We want the band gap of ZrHf3O8 (P-42m) to equal 4.23 eV, within 0.02 eV. The setting we vary is the strain along [001] under uniaxial stress. Each run is a PBEsol calculation in VASP. Only the following settings can be chosen for a run: -2, -1, 0, +1 and +2 %.

First we try +2 %. We obtain 4.43 eV. The first run sat at one end of the range of settings, and its result came out too high. That leaves settings on one side only. The next run, at 0 %, gives 4.36 eV. We are getting closer. To reach the target, we go further, to −2 %. This yields 4.11 eV. A straight line through the two latest points crosses the target at roughly −1.0 %. So we go to −1 %, the nearest setting. This gives 4.24 eV. We have hit the target within the tolerance. The search is over.